## Biaxial strain in the (0001) plane required for a target mean nearest-neighbour distance in Ga2In2GeTe5 (R3m)

The question here is at which biaxial strain in the (0001) plane the mean nearest-neighbour distance of Ga2In2GeTe5 (R3m) reaches 2.9505 Å, within 0.0005 Å. Calculations with PBEsol in VASP 6.6.1 are used to answer it. Calculations can be run only at the following settings: -1.5, -1, -0.5 and 0 %.

At 0 %, the first calculation gives 2.9611 Å. So far the result is too high. It is known that stretching a crystal usually moves its atoms apart, and this points to -1 % as the next setting. That run gives 2.9537 Å. From the last two runs, a linear estimate places the target near -1.43 %. The run at -1.5 %, the nearest available setting, gives 2.9506 Å. This is within the tolerance, so the search ends here after three runs.

For reference, all runs are collected in the following table in the order they were made.

```
strain (%),mean nearest-neighbour distance (Å)
0,2.9611
-1,2.9537
-1.5,2.9506
```